At which biaxial strain in its plane does the minimum direct gap of CdPSe3 (single layer) reach 1.60 eV, within 0.02 eV? This is answered here by calculations with WC in FLEUR. The crystal structures were relaxed beforehand with PBEsol, a different method from the one used for the values here. For this question, results exist at 0, +1, +2 and +4 % only.

Run one is made at +2 %. It gives 1.53 eV. The value falls short of the target, but from one run the direction cannot be known. A second run at +1 % gives 1.60 eV. That result is close enough to the target of 1.60 eV, and no further runs are needed.